# Strain along [0001] under uniaxial stress and the volume per atom of NbN (NiAs type)

This section determines the strain along [0001] under uniaxial stress at which the volume per atom of NbN (NiAs type) reaches 10.468 Å³, within 0.007 Å³, using PBEsol calculations in VASP 6.6.1. Calculations are available only at the settings 0, +0.8, +1.6 and +2.4 %.

The opening run is made at 0 % and gives 10.423 Å³.
It is known that stretching a crystal usually gives it more volume. As the result so far is too low, the search moves to +1.6 %, where the value is 10.520 Å³.
A linear estimate from the last two results places the target near +0.74 %. The closest setting available, +0.8 %, yields 10.472 Å³.
The target of 10.468 Å³ is thereby met within the tolerance, and the search ends after three runs.